**Searching films with (100) faces for a wanted ionisation energy**

Here it is shown how one of 12 films with (100) faces can be found with an ionisation energy within 0.10 eV of 5.94 eV. Each calculation is made with HSE06@PBE in GPAW 26.7.0 and covers a single candidate. Before these calculations, the crystal structures had been relaxed with PBE. The table below gives the band gap for each candidate, as obtained in earlier calculations.

| candidate | crystal structure | film | band gap (eV) |
|---|---|---|---|
| Al2O3(100) | C2/m | 11.6 Å | 6.1 |
| GaIn2N3(100) | Cmc2_1 | 5.2 Å | 1.1 |
| Ga2O3(100) | C2/m | 18.2 Å | 3.7 |
| Al2GaP3(100) | I-4m2 | 7.8 Å | 2.1 |
| Na5I2Cl3(100) | C2/m | 6.1 Å | 4.0 |
| Cd3TeSeS(100) | Imm2 | 8.9 Å | 1.8 |
| Si2Sn(100) | I-4m2 | 4.1 Å, H-capped | 2.0 |
| ZnO(100) | P4_2/mnm | 8.4 Å | 2.8 |
| Al2Ga3AsP4(100) | Imm2 | 3.9 Å | 2.7 |
| Al4N3F3(100) | C2 | 8.2 Å | 3.7 |
| Mg4ZnS5(100) | C2/m | 15.9 Å | 2.3 |
| AlGaTeO6(100) | P-42_1m | 4.6 Å | 3.5 |

For films with (100) faces, the band gap and the ionisation energy have mostly risen together in earlier results: a larger band gap went with a higher ionisation energy. The next candidate is chosen on this basis.

A value of 6.40 eV is obtained for Na5I2Cl3(100), the first candidate.

A smaller band gap should bring the value down, so AlGaTeO6(100) is chosen, with 3.5 eV. Its result is 9.42 eV.

The result for AlGaTeO6(100) has moved away from the target, against the rule of thumb. So band gap is not all that counts, and the search is continued. A smaller band gap should bring the value down, so GaIn2N3(100) is chosen, with 1.1 eV. Its result is 5.74 eV.

A larger band gap should bring the value up, so Cd3TeSeS(100) is chosen, with 1.8 eV. Its result is 5.92 eV.

With this crystal the target is reached, so no further candidates need to be calculated.